**Searching crystals of space group Pmm2 for one with a wanted formation energy**

Finding which of the 11 crystals of space group Pmm2 has a formation energy of -0.626 eV/atom, within 0.080 eV/atom, meant calculating the candidates one after the other, which I did with PBEsol in SIESTA. From earlier calculations, the mean nearest-neighbour distance of each candidate is already known, as the table below shows.

```
candidate   mean nearest-neighbour distance (Å)
GaCu6Si                                    2.53
TaFePb2O6                                  2.10
GaCu6Ge                                    2.56
WMoN2                                      2.16
ZrTiSiGe                                   2.63
Sr2Mn2SiGe                                 2.75
ZrSnPb2O6                                  2.14
Ag2AuPd                                    2.80
AlGa3P3N                                   2.22
La2ScHf                                    3.34
GaCu6Sn                                    2.56
```

For crystals of space group Pmm2, earlier results show the mean nearest-neighbour distance and formation energy mostly rise together: where the mean nearest-neighbour distance is larger, the formation energy is mostly higher as well. That guided the choice.

I started with Sr2Mn2SiGe, whose formation energy came out at -0.115 eV/atom. This was too high, which called for a smaller mean nearest-neighbour distance. I chose GaCu6Si at 2.53 Å, and the result was -0.124 eV/atom. Being too high, the result pointed to a crystal with a smaller mean nearest-neighbour distance. That was AlGa3P3N, at 2.22 Å, with a result of -0.462 eV/atom. That is too high, so next I took a crystal with a smaller mean nearest-neighbour distance: ZrSnPb2O6, whose mean nearest-neighbour distance is 2.14 Å. It gave -2.028 eV/atom. From a straight line through the last two results I estimated a mean nearest-neighbour distance of about 2.21 Å, and WMoN2, at 2.16 Å, was the closest one still untried. Its result was -0.657 eV/atom. This is therefore the crystal the search was meant to find, reached after five runs.